Among 14 films that contain tin, a crystal with an ionisation energy of 4.66 eV is sought, with a tolerance of 0.07 eV. Each candidate is calculated in turn, using HSE06 in VASP 6.6.1. The structures were not relaxed at the level used here. They were relaxed beforehand with PBEsol.

Earlier calculations give the band gap of every candidate. These values are collected in the table below.

| candidate | crystal structure | film | band gap (eV) |
|---|---|---|---|
| Sn3Te2Se(10-10) | P-3m1 | 7.6 Å | 0.811 |
| SnPb2Te2Se(10-10) | P-3m1 | 11.5 Å | 0.672 |
| SnSeS(110) | I4_1md | 7.9 Å | 1.521 |
| Ge2SnSe3(11-20) | P3m1 | 4.0 Å | 1.552 |
| MgSnN2(11-20) | P3m1 | 6.8 Å | 1.412 |
| Mg2SnS3(010) | Immm | 13.7 Å | 1.546 |
| SnS(010) | Pnma | 8.1 Å | 1.686 |
| Ge4SnTe2S3(11-20) | R3m | 6.0 Å | 0.824 |
| SiGeSn(010) | Cm | 8.3 Å, H-capped | 1.903 |
| SnS2(001) | Fd-3m | 10.3 Å | 1.760 |
| SiSn(001) | Pmma | 18.1 Å, H-capped | 0.616 |
| Li2SnN2(11-20) | P-3m1 | 8.1 Å | 1.661 |
| SnPb4Se5(010) | R-3m | 8.6 Å | 1.312 |
| Si4GeSn(010) | Cm | 4.0 Å, H-capped | 2.824 |

Among films that contain tin, a larger band gap mostly goes with a higher ionisation energy, as earlier results show. The search uses this to choose the next candidate. Beginning with SnSeS(110), the calculated ionisation energy is 6.34 eV. The result is above the target. The next candidate, SnPb2Te2Se(10-10), has a smaller band gap of 0.672 eV and gives 4.64 eV. The target was 4.66 eV, and this result lies within the tolerance. This crystal is therefore the one that was sought.